Picking one of the crystals of space group R3 by its formation energy

The goal is a formation energy of -0.43 eV/atom, within 0.10 eV/atom. The candidates are 11 crystals of space group R3. We compute them one by one using HSE06 in VASP.

Here is the mean nearest-neighbour distance of each candidate. We know these from earlier calculations.

\begin{tabular}{lr}
\hline
candidate & mean nearest-neighbour distance (Å) \\
\hline
BaCaScNbO6 & 2.1055 \\
NaFeSb2O6 & 1.9845 \\
NaFeBi2O6 & 2.0892 \\
HfZn2SnO6 & 2.0327 \\
GaIn6Sb7 & 2.7717 \\
NaFeAs2O6 & 1.8440 \\
GaIn6As7 & 2.5778 \\
Al2GaBiO6 & 1.9345 \\
Sc3Al3WO12 & 1.8982 \\
Sc3In3WO12 & 2.0034 \\
AlIn6Sb7 & 2.7750 \\
\hline
\end{tabular}

Earlier results give us a hint for crystals of space group R3. Those with a larger mean nearest-neighbour distance mostly have a higher formation energy as well. We let this guide the choice. We calculate Al2GaBiO6 first and get -2.24 eV/atom. Too low. We move to GaIn6As7, whose mean nearest-neighbour distance is larger at 2.5778 Å. That gives -0.38 eV/atom. This is close enough to -0.43 eV/atom. So this crystal is the one we wanted.